# Locating a prescribed density among crystals of three elements

This section reports on a search among 9 crystals of three elements for one with a density of 8.491 g/cm³, with a tolerance of 0.200 g/cm³. Each candidate is calculated in turn with PBEsol in VASP 6.6.1.

The mean atomic mass of each candidate is already known and is listed in the following table.

```
candidate  structure  mean atomic mass (u)
LaInAu         P-62m                150.23
Mg3Sn2O7      Cmc2_1                 35.19
AlFeCo2       P4/mmm                 50.17
Ti2SiGe         Pmmm                 49.11
NbInN2        P4/mmm                 58.94
Ni2CuRu2        C2/m                 76.61
Ge5Sn4C          R3m                 85.00
CsW2P2        I4/mmm                112.51
Co3IrRu         I4mm                 94.02
```

The choice among the candidates draws on earlier results for crystals of three elements, in which those with a higher mean atomic mass mostly also have a higher density.

The search started from Mg3Sn2O7, for which the calculated density is 5.266 g/cm³.

Since the value falls short of the target, the next candidate was chosen with a higher mean atomic mass. This is Ni2CuRu2, at 76.61 u, and the result was 10.700 g/cm³.

A linear estimate from the last two results suggests a mean atomic mass of roughly 59.77 u. The closest remaining candidate is NbInN2, with 58.94 u, whose calculation yielded 8.362 g/cm³.

The result matches the target of 8.491 g/cm³, so this is the crystal that was looked for.